Matching a wanted formation energy within crystals that contain germanium

The task is to find a formation energy of -0.41 eV/atom, within 0.10 eV/atom, among 11 crystals that contain germanium. Candidates are calculated one at a time using r2SCAN+D3(BJ) in the unnamed plane-wave code.

Earlier calculations already provide the mean nearest-neighbour distance for every candidate, listed here.

```
candidate             mean nearest-neighbour distance (Å)
Ga4GeSb2Te (I-42m)                                 2.5235
Hf2SiGeO8 (I-4m2)                                  1.7512
Cu2GeCl6 (R-3)                                     2.2327
Sr2SiGeN4 (I-4)                                    1.9775
In2CdGeO6 (P-6m2)                                  1.9818
MgGeAsP (I2_12_12_1)                               2.4059
ThPt2Ge2 (P4/nmm)                                  2.6343
GeSeS (P2/m)                                       2.4580
Hf2SiGeO8 (I-4)                                    1.7774
Zn2GeSnN4 (Pc)                                     1.9234
ZrTiGe2O8 (C222)                                   1.9065
```

The choice is guided by earlier results for crystals that contain germanium: where the mean nearest-neighbour distance is larger, the formation energy is mostly higher as well. The first result, for Cu2GeCl6, is -0.81 eV/atom. Too low. The next choice is MgGeAsP, whose mean nearest-neighbour distance of 2.4059 Å is larger, and its result is -0.37 eV/atom. That meets the target of -0.41 eV/atom within the tolerance. The search ends here, after two runs.